This search seeks the pressure for which the volume per atom of MoP (WC type) equals 13.91 Å³ within 0.02 Å³. All runs are AM05 calculations in VASP 6.6.1. Only the settings 0, 2, 4 and 6 GPa are available for calculation.

A first calculation at 0 GPa gives 14.04 Å³. The last result was too high. The relevant physical fact is that pressure lowers the volume per atom. Accordingly, 2 GPa was chosen next. This run gave 13.92 Å³. The deviation from 13.91 Å³ is within the tolerance. In total, the search took two runs.